**Target band gap for Ge2SiN4 (P2_1/m): search over the pressure**

At which pressure does the band gap of Ge2SiN4 (P2_1/m) reach 5.4 eV, within 0.1 eV? We answer this with GLLB-SC calculations in GPAW. Structures were taken from an earlier relaxation with PBEsol. Only the settings 0, 4, 8 and 12 GPa can be used.

We start at 8 GPa. The result is 5.2 eV. The result falls short of the target. With one point the direction is unknown, so we try 4 GPa, which gives 4.9 eV. A straight line through the last two runs reaches the target at about 10.7 GPa. The nearest available setting is 12 GPa. It gives 5.4 eV. This value is within the tolerance of the target. The search took three runs in total.